Finding the pressure that gives HfTa2NbN4 (Cmmm) the wanted lattice parameter b

To find out which pressure brought the lattice parameter b of HfTa2NbN4 (Cmmm) to 8.8147 Å (within 0.0030 Å), I did a series of calculations in UPET 0.3.1 with PET-MAD-S 1.6. The calculations could only be run at 0, 1.5, 3, 4.5 and 6 GPa.

My first run was at 0 GPa. It gave 8.8621 Å.

The result so far was too high, and pressure usually shortens the lattice parameters. That pointed to 3 GPa as the next setting, which gave 8.8289 Å.

A straight line through the last two runs reached the target at about 4.3 GPa. The nearest available setting was 4.5 GPa, which gave 8.8129 Å.

That matched the target of 8.8147 Å within the tolerance, so I stopped.